At which biaxial strain in the (0001) plane does the volume per atom of W2MoO9 (P-3m1) reach 14.43 Å³, to within 0.02 Å³? Calculations with PBE in Quantum ESPRESSO answer the question. The available runs cover 0, +1.2, +2.4 and +3.6 % and nothing in between.

Starting from 0 %, the calculation gives 14.02 Å³. It is known that stretching a crystal usually gives it more volume. With the current value too low, the search moves to +1.2 % and obtains 14.16 Å³. The last two results, joined by a straight line, suggest about +3.5 %. At +3.6 %, the nearest setting on offer, the value is 14.44 Å³. With the target reached within the tolerance, no further runs are needed. In total the search took three runs.